## Screening crystals that contain lithium by formation energy

Target: a formation energy of -2.0782 eV/atom, within 0.0800 eV/atom. Candidates: 14 crystals that contain lithium. Each is calculated with PBEsol in VASP 6.6.1, one at a time. The mean nearest-neighbour distance of each candidate is known from earlier calculations:

```json
[
  {"candidate": "LiGaTe2 (R3m)", "mean nearest-neighbour distance (Å)": 2.59},
  {"candidate": "Li3Mg2In2Ni (P-4m2)", "mean nearest-neighbour distance (Å)": 2.75},
  {"candidate": "LiHg2Bi (Heusler)", "mean nearest-neighbour distance (Å)": 3.13},
  {"candidate": "LiSnN (P6_3mc)", "mean nearest-neighbour distance (Å)": 2.19},
  {"candidate": "CaLi2SiO4 (P3_121)", "mean nearest-neighbour distance (Å)": 1.80},
  {"candidate": "LiMnS2 (C2/m)", "mean nearest-neighbour distance (Å)": 2.37},
  {"candidate": "Li3LaMn2 (P6/mmm)", "mean nearest-neighbour distance (Å)": 2.74},
  {"candidate": "Li2InRhO4 (P-3m1)", "mean nearest-neighbour distance (Å)": 1.86},
  {"candidate": "Li2MoGeO6 (R-3)", "mean nearest-neighbour distance (Å)": 1.91},
  {"candidate": "Ba3SrLi4P4 (C2/m)", "mean nearest-neighbour distance (Å)": 2.79},
  {"candidate": "Li5PO (F-43m)", "mean nearest-neighbour distance (Å)": 2.05},
  {"candidate": "Li5Hg (P-6m2)", "mean nearest-neighbour distance (Å)": 2.97},
  {"candidate": "Li2TaOsO6 (R3)", "mean nearest-neighbour distance (Å)": 1.96},
  {"candidate": "LiInTe2 (P3m1)", "mean nearest-neighbour distance (Å)": 2.71}
]
```

Earlier results for crystals that contain lithium show that those with a larger mean nearest-neighbour distance mostly have a higher formation energy. This guides the choice.

1. First candidate: LiInTe2. Result: -0.5142 eV/atom.
2. Too high. Next is Li2MoGeO6, whose mean nearest-neighbour distance is smaller at 1.91 Å. The result is -2.0132 eV/atom.

This meets the target. Li2MoGeO6 gives -2.0132 eV/atom. The search took two runs.